# Search among crystals that contain tantalum by density of states near the Fermi level

A density of states near the Fermi level of 0.39 states/eV per atom, within 0.04 states/eV per atom, is the target for a search among 12 crystals that contain tantalum. Each candidate is calculated in turn with WC in SIESTA 5.4.2.

The table below lists the known mean atomic mass of each candidate.

```json
[
  {"candidate": "HfTa2C3", "structure": "P-3m1", "mean atomic mass (u)": 96.07},
  {"candidate": "TaRu", "structure": "CsCl type", "mean atomic mass (u)": 141.01},
  {"candidate": "Ta3Ag", "structure": "Cu3Au type", "mean atomic mass (u)": 162.68},
  {"candidate": "TaAl", "structure": "P4/mmm", "mean atomic mass (u)": 103.97},
  {"candidate": "BaTaO3", "structure": "cubic perovskite", "mean atomic mass (u)": 73.26},
  {"candidate": "TaNbAl6", "structure": "Cmmm", "mean atomic mass (u)": 54.47},
  {"candidate": "Ti3TaSi4", "structure": "Pmmm", "mean atomic mass (u)": 54.61},
  {"candidate": "TaNbV2Si4", "structure": "Pmmm", "mean atomic mass (u)": 61.01},
  {"candidate": "TaRu", "structure": "P4/mmm", "mean atomic mass (u)": 141.01},
  {"candidate": "TaC", "structure": "rock salt", "mean atomic mass (u)": 96.48},
  {"candidate": "Li2Ta2P3Cl3", "structure": "Amm2", "mean atomic mass (u)": 57.51},
  {"candidate": "TaAs", "structure": "NiAs type", "mean atomic mass (u)": 127.94}
]
```

A trend is known from earlier results for crystals that contain tantalum: a higher mean atomic mass mostly goes with a higher density of states near the Fermi level. It is applied here to guide the choice. Calculation of the first candidate, TaNbAl6, yields 0.14 states/eV per atom. A higher mean atomic mass is sought because the last value is too low. The candidate BaTaO3 (73.26 u) is taken and gives 0.23 states/eV per atom. A straight-line estimate through the last two results gives a mean atomic mass of about 106.66 u. The nearest remaining candidate, TaAl at 103.97 u, yields 0.38 states/eV per atom. This is the crystal that was looked for. The search is concluded after three runs.